# Picking one of the crystals that contain cobalt by its Debye temperature

The task was to find a crystal with a Debye temperature of 411.8 K, within 8.0 K, among 10 crystals that contain cobalt. Calculations used r2SCAN in the unnamed plane-wave code, one crystal after another.

Each candidate had a mean nearest-neighbour distance from previous calculations. These values are listed below.

| candidate | mean nearest-neighbour distance (Å) |
|---|---|
| Nb6CoRh (Pm-3) | 2.61 |
| InFeCo2 (Heusler) | 2.57 |
| Al4GaCo5 (P4/mmm) | 2.45 |
| Co3IrSi4 (R3) | 2.32 |
| FeCo2Ge (Heusler) | 2.47 |
| Al6Co2RhRu3 (Cmmm) | 2.52 |
| GaCo (CsCl type) | 2.46 |
| Sc2GaCo (P4/mmm) | 2.79 |
| MnCo5Pt2 (I4/mmm) | 2.61 |
| MnCo2Si (Heusler) | 2.42 |

For crystals that contain cobalt, earlier data linked mean nearest-neighbour distance and Debye temperature. A larger mean nearest-neighbour distance mostly came with a lower Debye temperature. That guided which candidate we tried.

1. A first calculation on Al6Co2RhRu3 gave a Debye temperature of 579.5 K.
2. That was too high. So a crystal with a larger mean nearest-neighbour distance came next: Sc2GaCo, with 2.79 Å. It gave 407.9 K.

This was the crystal we were looking for. The search stopped.